Here the pressure is varied until the calculated c-axis phonon-limited resistivity at 300 K of MgB2 (P6/mmm) lies within 0.10 μΩ cm of 6.38 μΩ cm. All runs use r2SCAN in the unnamed code. The available settings are 0, 5, 10 and 20 GPa, and runs at any other setting are not possible.

A first calculation at 5 GPa yields 5.52 μΩ cm. Because the result is too low and one run cannot tell which way to go, 0 GPa is tried as a second setting, giving 6.41 μΩ cm. With this, the target of 6.38 μΩ cm is met within the tolerance, and no further runs are needed. The runs, when interpolated, put the setting for exactly 6.38 μΩ cm at roughly 0.17 GPa.